A formation energy of −3.1419 eV/atom, to within 0.1000 eV/atom, is wanted from among 11 crystals that contain hafnium. The formation energy is worked out in MACE with MACE-MPA-0, one crystal at a time.

The table lists the mean nearest-neighbour distance for each candidate, taken from earlier calculations.

```json
[
  {"candidate": "ZrHf2SiO8 (Cmmm)", "mean nearest-neighbour distance (Å)": 1.942},
  {"candidate": "BaHfS3 (P6_3/mmc)", "mean nearest-neighbour distance (Å)": 2.733},
  {"candidate": "HfSi3O8 (C2)", "mean nearest-neighbour distance (Å)": 1.656},
  {"candidate": "Zr2Hf3N5 (I4/mmm)", "mean nearest-neighbour distance (Å)": 2.244},
  {"candidate": "HfSi2O6 (C2)", "mean nearest-neighbour distance (Å)": 1.664},
  {"candidate": "HfTiSi4 (F222)", "mean nearest-neighbour distance (Å)": 2.601},
  {"candidate": "ZrHf2NiSi4 (Pm)", "mean nearest-neighbour distance (Å)": 2.480},
  {"candidate": "Ba2SrHf3O9 (P-3m1)", "mean nearest-neighbour distance (Å)": 2.261},
  {"candidate": "ZrHfTiGeO8 (Pmmm)", "mean nearest-neighbour distance (Å)": 1.981},
  {"candidate": "Hf3Ti3Al2Au (Amm2)", "mean nearest-neighbour distance (Å)": 2.768},
  {"candidate": "HfTiNbN3 (Cmcm)", "mean nearest-neighbour distance (Å)": 2.190}
]
```

Earlier results suggest a rule for crystals that contain hafnium. Those with a larger mean nearest-neighbour distance mostly show a higher formation energy, and the next candidate is picked accordingly.

The first candidate is HfTiNbN3, with a formation energy of −1.5095 eV/atom.

That is too high, so next comes a crystal with a smaller mean nearest-neighbour distance: HfSi2O6, at 1.664 Å. It gives −3.1321 eV/atom.

This is the crystal in question, and the search ends.